At which biaxial strain in the (100) plane does the volume per atom of HfTiNb2C4 (C2/m) hit 10.867 Å³, within 0.010 Å³? We find out by running LDA calculations in SIESTA 5.4.2. The choice is restricted to the settings we can actually run, which are -1.5, -1, -0.5 and 0 %.

Starting point: 0 %, which gives 10.895 Å³.

So far the result is too high. We know that stretching a crystal usually gives it more volume, so that points to -0.5 % as the next setting. It gives 10.822 Å³. Bottom line: no available setting meets the tolerance. The results for neighbours -0.5 % and 0 % sit on either side of 10.867 Å³. The nearer one is 0 %, at 10.895 Å³, and a straight-line fit between the two reaches the target at about -0.19 %.